Which of the crystals of four elements has the wanted elastic constant C33

Here the question is which of 13 crystals of four elements gives an elastic constant C33 of 80 GPa. A deviation of 10 GPa is allowed. The elastic constant C33 is calculated candidate by candidate, using SevenNet-l3i5+D3(BJ) in SevenNet 0.13.0.

Each candidate's mean nearest-neighbour distance comes from an earlier calculation. The table gathers these values.

| candidate | structure | mean nearest-neighbour distance (Å) |
|---|---|---|
| HfSi2SnO8 | I-4m2 | 1.715 |
| ZnHgSeS | R3m | 2.454 |
| HfZn2GeO6 | R3 | 1.949 |
| HfTiPb2O6 | P4mm | 2.059 |
| BiSbTeSe2 | R3m | 2.912 |
| ZnHgTeSe | R3m | 2.558 |
| ZnAlTlO4 | R3m | 1.972 |
| BeCd3Te2Se2 | P3m1 | 2.577 |
| AlGaIn2O6 | P-6m2 | 1.972 |
| BiSbTe2Se | R3m | 3.015 |
| SiGeSn2O8 | I-4 | 1.793 |
| HfZn2SiO6 | R3 | 1.872 |
| NaTi2BiO6 | P4mm | 1.963 |

The choice is guided by earlier results. In crystals of four elements, the mean nearest-neighbour distance and the elastic constant C33 mostly move in opposite directions. A larger mean nearest-neighbour distance points to a lower elastic constant C33.

The search begins with SiGeSn2O8. The elastic constant C33 is 197 GPa. The result is above the target. A crystal with a larger mean nearest-neighbour distance is needed. HfTiPb2O6 has a mean nearest-neighbour distance of 2.059 Å, and it gives 139 GPa. Draw a straight line through the last two results. It reaches the target near a mean nearest-neighbour distance of 2.330 Å. The closest remaining candidate is ZnHgSeS, with 2.454 Å. Its result is 105 GPa. This lies above the target. A larger mean nearest-neighbour distance should help. ZnHgTeSe is taken next, with a mean nearest-neighbour distance of 2.558 Å. The result is 81 GPa. The search ends here. This crystal is the one sought.